This section determines, by PBEsol calculations in GPAW, the pressure that brings the volume per atom of SiGeSn2 (P-4m2) to 25.8 Å³ with a tolerance of 0.1 Å³. The set of permitted settings is limited to 0, 1.5, 3, 4.5 and 6 GPa, and any run must use one of these.

The search begins at 0 GPa, where the value is 27.7 Å³. It is known that pressure lowers the volume per atom. With the present value too high, the search therefore moves to 3 GPa, which returns 26.4 Å³. The last two points, joined by a straight line, meet the target at around 4.4 GPa. Taking the nearest available setting, 4.5 GPa, the result is 25.9 Å³. This is within tolerance of the target, so the search ends here.